## Screening crystals of space group P-3m1 for a wanted volume per atom

Among 10 crystals of space group P-3m1, one with a volume per atom of 16.64 Å³ (tolerance 0.30 Å³) is sought. Each candidate is calculated in turn with PBE in VASP.

Already available for all candidates is the mean atomic mass:

| candidate | mean atomic mass (u) |
|---|---|
| Li3ZrN2 | 23.3 |
| YPdF2 | 58.3 |
| LiGe2As3 | 62.8 |
| MgSc2C2 | 27.6 |
| Mg3Te2O | 57.4 |
| Hf7S | 160.2 |
| Al4Pt | 60.6 |
| Ta2As3 | 117.3 |
| Zr2ZnN2 | 55.2 |
| Au2S3 | 98.0 |

Guide: for crystals of space group P-3m1, earlier results show a larger volume per atom mostly where the mean atomic mass is higher. Au2S3 comes first and yields 20.40 Å³. Too high. Next is LiGe2As3, whose mean atomic mass is lower (62.8 u). Result: 19.99 Å³. Above the target, so a lower mean atomic mass is needed: Li3ZrN2, at 23.3 u, gives 9.06 Å³. The last two results, joined by a straight line, point to a mean atomic mass near 50.7 u. Zr2ZnN2, at 55.2 u, comes nearest and gives 16.58 Å³. This matches 16.64 Å³ within the tolerance, so this crystal is the one looked for.